Picking from crystals that contain zirconium a crystal with the right formation energy

To find a crystal with a formation energy of −3.53 eV/atom (within 0.10 eV/atom) among 13 crystals that contain zirconium, I ran PBEsol calculations in Quantum ESPRESSO 7.5, one candidate after another. For each candidate, the mean nearest-neighbour distance is known from earlier work, and I've listed it below.

| candidate | mean nearest-neighbour distance (Å) |
|---|---|
| BaZrTiSnO6 (F-43m) | 2.1536 |
| ZrMoSiGe (P4/mmm) | 2.6686 |
| ZrVC2 (R-3m) | 2.1623 |
| ZrHfO4 (Pc) | 2.0632 |
| MgZrInIr (F-43m) | 2.8377 |
| Sr2ZrSnO6 (I4/m) | 2.1668 |
| Zr2HfTiN4 (P4/mmm) | 2.2347 |
| Zr3HfCr2N6 (P-3m1) | 2.1893 |
| Zr4HfSe10 (I4/m) | 2.7601 |
| ZrTa3Nb2Sn2 (Pmm2) | 2.6873 |
| ZrGe (NiAs type) | 2.7549 |
| Zr4Si7Ge (C2) | 2.6422 |
| Zr4CN3 (R-3m) | 2.2831 |

For crystals that contain zirconium, previous results suggest that where the mean nearest-neighbour distance is larger, the formation energy is mostly higher too. I let that guide the search.

I started with ZrTa3Nb2Sn2, which came out at −0.14 eV/atom. Since the result is above the target, I picked ZrHfO4, whose mean nearest-neighbour distance is smaller, at 2.0632 Å. It came out at −3.58 eV/atom. So this is the crystal in question, and the search ended after two runs.